## Control of band gap in Ba2CuO2F (R-3m) by biaxial strain in the (0001) plane

We determine, with r2SCAN calculations in the unnamed plane-wave code, the biaxial strain in the (0001) plane that brings the band gap of Ba2CuO2F (R-3m) to 2.42 eV within 0.01 eV. Calculations are available only at -1, 0, +1 and +2 %.

At +1 %, the first run yields 2.48 eV.

The value is above the target. Since a single run gives no direction, a second run follows at +2 %, with 2.42 eV. This meets the target of 2.42 eV within the tolerance, and no further runs are needed.